## Finding the biaxial strain in the (0001) plane that gives Fe3Co10Pt (P3m1) the wanted mean nearest-neighbour distance

Using PBEsol in the unnamed code, we look for the biaxial strain in the (0001) plane at which the mean nearest-neighbour distance of Fe3Co10Pt (P3m1) equals 2.4446 Å to within 0.0005 Å. Keep in mind that calculations are available only at -2, -1, 0, +1 and +2 %, so the answer has to be one of these settings.

The calculation at 0 % comes out at 2.4466 Å.

So far the result is too high. Recall that stretching a crystal usually moves its atoms apart. Following that, we try -1 % next and obtain 2.4445 Å. This meets the target of 2.4446 Å within the tolerance, so no further runs are needed.